Searching crystals of space group P6_3/mmc for a chosen density

We search 10 crystals of space group P6_3/mmc for a density of 6.93 g/cm³, within 0.30 g/cm³, calculating one candidate at a time with SevenNet-0 in SevenNet. The table lists the mean atomic mass of each candidate, which we already know.

| candidate | mean atomic mass (u) |
|---|---|
| TaB2 | 67.52 |
| Al5Co2 | 36.11 |
| AlAuO2 | 63.99 |
| AlInSe3 | 75.74 |
| ScAlCd4O7 | 48.74 |
| YAlO3 | 32.78 |
| ScInCd2O5 | 51.62 |
| VMo2N | 64.21 |
| Pt2Sb3 | 151.09 |
| CsTaTe3 | 139.33 |

Among crystals of space group P6_3/mmc, a higher mean atomic mass mostly goes with a higher density, according to earlier results. This guides our next pick. For AlAuO2, our first candidate, the density is 9.22 g/cm³. We need a lower value, so we choose YAlO3, with a lower mean atomic mass of 32.78 u. Its result is 4.50 g/cm³. A linear estimate from the last two results points to a mean atomic mass of about 48.85 u. We take ScAlCd4O7, at 48.74 u the closest remaining candidate, and obtain 5.63 g/cm³. We need a higher value, so we choose ScInCd2O5, with a higher mean atomic mass of 51.62 u. Its result is 5.76 g/cm³. After four runs, we stop the search. The rule and the results point to a mean atomic mass between 51.62 u and 63.99 u, and no candidate we have not yet tried lies in that window. ScInCd2O5 comes closest, with 5.76 g/cm³.